We look for a crystal with a longitudinal speed of sound of 3.138 km/s, within 0.100 km/s. There are 11 crystals of space group I4mm to choose from. Each candidate is calculated on its own, with MACE-MPA-0 in MACE. For every candidate, the mean atomic mass is known in advance. Here it is.

```
candidate   mean atomic mass (u)
Zr2VCN2                     45.6
ZrHfCrN3                    60.6
ZrVMoN3                     46.7
HfNbPb2O6                   78.2
BaPdSiGe2                   83.4
InCu2Au2Sb                 126.3
Ca4SbAs                     59.5
ScGaInSb3                   99.1
Ta2VSiC2                    77.5
CaRu2AsP                    69.6
Cu2AuPdSn2                 111.3
```

We use a trend from earlier results. In crystals of space group I4mm, a higher mean atomic mass usually comes with a lower longitudinal speed of sound. We start with Ca4SbAs. Its longitudinal speed of sound comes out as 4.555 km/s. The result is too high. Next comes a crystal with a higher mean atomic mass. We take BaPdSiGe2 (83.4 u) and get 4.087 km/s. The value is above the target. So the next crystal should have a higher mean atomic mass. ScGaInSb3 has 99.1 u, and it gives 3.521 km/s. We draw a straight line through the last two results. It points to a mean atomic mass of about 109.7 u. The closest remaining crystal is Cu2AuPdSn2 (111.3 u). Its result is 3.441 km/s. Too high. We move to a higher mean atomic mass and choose InCu2Au2Sb, whose mean atomic mass is 126.3 u. The result is 3.113 km/s. The result for InCu2Au2Sb is 3.113 km/s. This is within the tolerance, so the search ends after five runs.